### Crystals of space group P422: search for a crystal with the required elastic constant C44

The task was to find which of 10 crystals of space group P422 has an elastic constant C44 of 30.24 GPa, within 2.00 GPa. The elastic constant C44 was calculated for one candidate at a time with MACE-MPA-0 in MACE 0.3.16.

The table below records the formation energy of each candidate, as obtained in earlier calculations.

```json
[
  {"candidate": "Mn2In8CuAg", "formation energy (eV/atom)": 0.0481},
  {"candidate": "CoNiW8Si2", "formation energy (eV/atom)": -0.0972},
  {"candidate": "TiWTe8", "formation energy (eV/atom)": -0.2481},
  {"candidate": "Mn2ZnIn8Cu", "formation energy (eV/atom)": 0.0426},
  {"candidate": "HfWS8", "formation energy (eV/atom)": -0.5221},
  {"candidate": "HfWTe8", "formation energy (eV/atom)": -0.2984},
  {"candidate": "ZrHfGe2O8", "formation energy (eV/atom)": -2.6863},
  {"candidate": "HfWSe8", "formation energy (eV/atom)": -0.4791},
  {"candidate": "TaNbTe8", "formation energy (eV/atom)": -0.3505},
  {"candidate": "ZrWTe8", "formation energy (eV/atom)": -0.3377}
]
```

For crystals of space group P422, earlier results indicated that the elastic constant C44 was mostly lower where the formation energy was higher. The search made use of this.

The initial candidate, TiWTe8, yielded an elastic constant C44 of 17.94 GPa. The value was below the target. HfWS8 followed, with a lower formation energy of -0.5221 eV/atom, and yielded 29.46 GPa. The result met the target of 30.24 GPa within the tolerance, so this was the crystal being sought.